Worked example: the biaxial strain in the (100) plane at which HfPtSe4 (P2/m) reaches a given in-plane stress

The task is to find the biaxial strain in the (100) plane at which HfPtSe4 (P2/m) has an in-plane stress of -2.06 GPa, within 0.20 GPa. Each trial is a PET-OMat-S+D3(BJ) calculation in UPET. We are restricted to the settings -2, -1, +1 and +2 %, since runs are possible at these and at no others.

The first run, at +2 %, gives 2.13 GPa. Our value is too high at this stage. Since more stretching needs more tensile stress, the next setting to try is -1 %, and it gives -1.08 GPa.

Drawing a straight line through the two most recent results, we expect the target near -1.9 %. We therefore run at -2 %, the closest setting to hand, and obtain -2.15 GPa. That result is close enough to the target of -2.06 GPa, and the search ends after three runs.

Collecting the runs together in the order in which they were made gives the following table.

<table>
<tr><th>strain (%)</th><th>in-plane stress (GPa)</th></tr>
<tr><td>2</td><td>2.13</td></tr>
<tr><td>-1</td><td>-1.08</td></tr>
<tr><td>-2</td><td>-2.15</td></tr>
</table>